Let me now determine at which biaxial strain in the (001) plane the mean nearest-neighbour distance of In2Ag8AuSb (Amm2) equals 2.893 Å to within 0.003 Å. I calculate it with MACE-MPA-0, running MACE. I can only run the calculation at -1.6, -0.8, 0, +0.8 and +1.6 %, so I will restrict the search to these settings.

To start, I take 0 % and get 2.932 Å. That is too high, and a single run does not tell me which way to go, so I try -0.8 % next. This gives 2.948 Å. A straight line through the last two runs reaches the target at about +1.95 %. The nearest setting available is +1.6 %, which gives 2.892 Å. The result lies within the tolerance of the target, so I am done after three runs.